### Search among crystals that contain mercury for a crystal with the wanted band gap

Among 9 crystals that contain mercury, we look for one whose band gap equals 0.65 eV, within 0.04 eV, calculating one candidate after another with PBE in GPAW. The crystal structures come from a prior relaxation with r2SCAN. We already know the mean atomic mass of each candidate. The values follow.

| candidate | structure | mean atomic mass (u) |
|---|---|---|
| Mg2Zn3HgS6 | P3m1 | 53.14 |
| Zn4HgTe5 | I-4 | 110.01 |
| Hg3TeSe2 | P-3m1 | 147.89 |
| Li2HgSiTe4 | I-42m | 94.12 |
| HgCdTe2 | P3m1 | 142.05 |
| CaHg3 | Cu3Au type | 160.46 |
| Ga2HgS4 | Ama2 | 66.90 |
| Hg4TeSeS2 | Cm | 134.13 |
| MgHgSe2 | R3m | 95.71 |

The choice follows a trend in earlier results for crystals that contain mercury: where the mean atomic mass is higher, the band gap is mostly smaller.

For the first candidate, Mg2Zn3HgS6, the calculation yields a band gap of 1.05 eV. Too high, so we turn to MgHgSe2, whose mean atomic mass of 95.71 u is higher. It gives 0.26 eV. From a straight line through the two latest points, the target lies at a mean atomic mass of about 74.69 u. Among the rest, Ga2HgS4 with 66.90 u is closest. It returns 0.66 eV. With this result, the crystal matches the target, and the search finishes.